At which pressure does the lattice parameter b of Nb6PbS16 (Amm2) reach 12.730 Å, within 0.010 Å? Calculations with r2SCAN in the unnamed plane-wave code answer this. The search is limited to the settings 0, 1, 2 and 4 GPa, since runs are possible there and nowhere else.

A first run at 0 GPa gives 12.816 Å. So far the result is too high. It is known that pressure usually shortens the lattice parameters. This points to 2 GPa as the next setting, which gives 12.660 Å. A straight line through the last two runs reaches the target at about 1.1 GPa. The nearest available setting is 1 GPa, which gives 12.735 Å. That meets the target within the tolerance, so the search finishes with three runs.